The task is to find which of 14 crystals that contain arsenic has a minimum direct gap of 2.859 eV, within 0.100 eV. The minimum direct gap is calculated for one candidate at a time with HSE03 in VASP. Structural relaxation was carried out separately, with PBEsol, before the present calculations. The mean atomic mass of each candidate, known beforehand, is given in the table below.

| candidate | structure | mean atomic mass (u) |
|---|---|---|
| Al2InAs2P | P3m1 | 58 |
| AlInSbAs | P3m1 | 85 |
| AlB2AsP2 | Imm2 | 31 |
| ZnGeAs2 | I-42d | 72 |
| AlIn3As3P | P3m1 | 78 |
| GaInAs2 | P3m1 | 84 |
| Mg3As2 | Pn-3m | 45 |
| Al3As2P | P3m1 | 44 |
| In2AsP | R3m | 84 |
| Al3In2Sb2As3 | R3m | 78 |
| NbFeAs | half-Heusler | 75 |
| PbAs2O6 | P-31m | 50 |
| GaAsO4 | P3_121 | 35 |
| AlGaBAs3 | P3m1 | 55 |

The choice is guided by a trend seen in earlier results for crystals that contain arsenic: where the mean atomic mass is higher, the minimum direct gap is mostly smaller.

Starting with Al3In2Sb2As3, the result was 0.213 eV. Too low. Following the rule of thumb, Al3As2P was chosen next for its lower mean atomic mass of 44 u, and it gave 2.805 eV. This identifies the crystal in question, and no further candidates were examined.